We search 9 crystals of space group R-3 that contain selenium for a formation energy of -0.7929 eV/atom within 0.0500 eV/atom, computing one candidate at a time with PBE+D3(BJ) in GPAW.

The table gives the mean atomic mass, already known, for every candidate.

| candidate | mean atomic mass (u) |
|---|---|
| TiSn2Se6 | 84.3 |
| SrSbSe3 | 89.3 |
| Hf2TiSe6 | 97.6 |
| GeSn2Se6 | 87.1 |
| TiPSe3 | 63.2 |
| MgSe3N | 55.0 |
| AsHSe3 | 62.6 |
| Zr2HfSe6 | 92.8 |
| MgSbSe3 | 76.6 |

Among crystals of space group R-3 that contain selenium, those with a higher mean atomic mass mostly have a lower formation energy in earlier results, and this guides our choice. First you compute GeSn2Se6 and get -0.2963 eV/atom. The value is too high. Next is Hf2TiSe6, whose mean atomic mass of 97.6 u is higher, and the result is -1.2493 eV/atom. The last two points suggest, on a straight line, a mean atomic mass of roughly 92.6 u. Among the remaining crystals Zr2HfSe6 is closest, at 92.8 u. Its result is -1.3471 eV/atom. The rule of thumb fails for Zr2HfSe6, whose result lies further from the target. Other factors besides the mean atomic mass matter, and the search continues. Since the value falls short of the target, SrSbSe3 comes next, with a lower mean atomic mass of 89.3 u. It gives -0.7708 eV/atom. That matches the target of -0.7929 eV/atom, and the search ends after four runs.